One candidate at a time, PBEsol calculations in VASP 6.6.1 are used to find which of 11 crystals that contain lead reaches a maximum zone-centre phonon frequency without LO shift of 471.63 cm⁻¹, to within 30.00 cm⁻¹. Values of volume per atom for the candidates are known from earlier calculations and are given in the following table.

```json
[
  {"candidate": "BaTi2PbO6 (P4/mmm)", "volume per atom (Å³)": 12.35},
  {"candidate": "CaGe2PbO6 (Fm-3m)", "volume per atom (Å³)": 10.93},
  {"candidate": "ScTaPb2O6 (P4/mmm)", "volume per atom (Å³)": 13.32},
  {"candidate": "Si4GePb (Imm2)", "volume per atom (Å³)": 23.18},
  {"candidate": "Sr2NbPbO6 (P4/mmm)", "volume per atom (Å³)": 14.63},
  {"candidate": "SnPb3Te3Se (P4/mmm)", "volume per atom (Å³)": 31.58},
  {"candidate": "PbI2 (Pnma)", "volume per atom (Å³)": 37.10},
  {"candidate": "Ba2SnPbO6 (Fm-3m)", "volume per atom (Å³)": 14.86},
  {"candidate": "Cu2PbO2 (I4_1/amd)", "volume per atom (Å³)": 14.70},
  {"candidate": "Ag2PbAsI (P3m1)", "volume per atom (Å³)": 26.73},
  {"candidate": "PbSbNO2 (P4/mmm)", "volume per atom (Å³)": 13.34}
]
```

For crystals that contain lead, a larger volume per atom has mostly been found together with a lower maximum zone-centre phonon frequency without LO shift in earlier results. The next candidate was selected on this basis.

PbI2 is calculated first: 114.54 cm⁻¹.

Too low. Next is Ag2PbAsI, whose volume per atom is smaller (26.73 Å³). Result: 193.20 cm⁻¹.

This is too low, so a crystal with a smaller volume per atom is taken next: Ba2SnPbO6, with 14.86 Å³. It gives 707.47 cm⁻¹.

Linear estimate: volume per atom about 20.30 Å³. The closest remaining candidate is Si4GePb, at 23.18 Å³. Result: 451.33 cm⁻¹.

This result meets the target of 471.63 cm⁻¹, so the crystal sought has been found, after four runs.